# Pressure as a means of adjusting the lattice parameter c of InNiAu2Sn (P3m1)

We sought the pressure at which the lattice parameter c of InNiAu2Sn (P3m1) reaches 5.70 Å, within 0.01 Å, using PET-MAD-S 1.6 calculations in UPET 0.3.1. Runs can be performed at 0, 1.5, 3 and 4.5 GPa, and at no other setting.

The first run, at 1.5 GPa, gave 5.76 Å.

So far the result is too high. It is known that pressure usually shortens the lattice parameters. The search therefore moves to 3 GPa. There the value is 5.73 Å.

A linear estimate from the last two runs places the target near 4.5 GPa. We used the nearest available setting, 4.5 GPa, and obtained 5.70 Å.

This lies within the tolerance of the target value. No further runs are needed.